**Search over strain along [010] under uniaxial stress for a target minimum direct gap in Ge8Te3Se4S (Pm)**

This entry tracks a search over strain along [010] under uniaxial stress for Ge8Te3Se4S (Pm). The target is a minimum direct gap of 0.56 eV within 0.01 eV, and each run uses rev-vdW-DF2 in Quantum ESPRESSO. We can run at 0, +1.5, +3 and +4.5 %, with nothing in between.

At 0 %, the first calculation returns 0.49 eV.

Since the opening run already used the extreme setting and fell short, the search can only move one way from here. Running +1.5 % next: 0.56 eV. Close enough to 0.56 eV. Done after two runs.